# Searching among point defects in crystals that contain antimony for a given change in volume per atom

One at a time, candidates from 11 point defects in crystals that contain antimony are calculated with PBEsol in VASP 6.6.1, until one shows a change in volume per atom of −0.9 % within 0.2 %. The table below lists the distance to the site's neighbours of every candidate, taken from earlier calculations.

| candidate | crystal structure | defect | mean distance to neighbours (Å) |
|---|---|---|---|
| Ca4Sb2Se | P-6m2 | 12.5% Sn | 3.079 |
| Al6SbAs4P | C222 | 6.25% Te | 2.694 |
| AlGa4InSb6 | P3m1 | Ge-doped, cell of 36 atoms | 2.710 |
| GaIn3Sb3P | Pmm2 | Hg-doped, cell of 32 atoms | 2.756 |
| Al3Sb2As | P3m1 | Se-doped, cell of 36 atoms | 2.564 |
| Ga4SbAs2P | R3m | 25% Si | 2.419 |
| AlInSbP | R3m | 25% Ge | 2.546 |
| InSb | zinc blende | 6.25% Hg | 2.779 |
| Al2Ga3SbAs4 | R3m | C-doped, cell of 30 atoms | 2.031 |
| Sb4Te3Se3 | P-1 | I-doped, cell of 30 atoms | 3.170 |
| MnCuSb | I-4m2 | Bi-doped, cell of 24 atoms | 2.648 |

Earlier results for point defects in crystals that contain antimony show that those with a larger distance to the site's neighbours mostly have a larger change in volume per atom. This guides the choice of the next candidate.

For the first candidate, Hg-doped GaIn3Sb3P, the result is 0.8 %.

To bring the value down, a crystal with a smaller distance to the site's neighbours is chosen: AlInSbP with 25% Ge, at 2.546 Å. It gives −3.5 %.

By a linear estimate from the last two results, the target lies near a distance to the site's neighbours of 2.673 Å. The closest remaining candidate is Al6SbAs4P with 6.25% Te (2.694 Å), which gives 0.8 %.

A linear estimate places the target at a distance to the site's neighbours of about 2.635 Å. The nearest candidate still available is Bi-doped MnCuSb, with 2.648 Å, and its result is 1.1 %.

The result for Bi-doped MnCuSb does not follow the rule of thumb and lies further from the target. Other factors besides the distance to the site's neighbours play a part, and the search goes on. To bring the value down, a crystal with a smaller distance to the site's neighbours is chosen: Se-doped Al3Sb2As, at 2.564 Å. It gives −0.9 %.

That matches the target of −0.9 %, and the search stops with this crystal.